The aim is the shear strain between [11-20] and [1-100] at which CdTe (wurtzite) has a minimum direct gap of 1.209 eV (tolerance 0.005 eV). Runs were done with r2SCAN in the unnamed code. There are no runs outside 0, +1.5, +3 and +4.5 %, so intermediate settings cannot be checked.

I began at +4.5 % and got 1.116 eV. Too low at the extreme setting means the remaining settings are all on one side. The next run uses +3 % and returns 1.150 eV. The last two runs, joined by a straight line, reach the target at roughly +0.4 %. At 0 %, the nearest possible setting, the result is 1.211 eV. That is close enough to 1.209 eV to be within the tolerance, so no further runs are needed.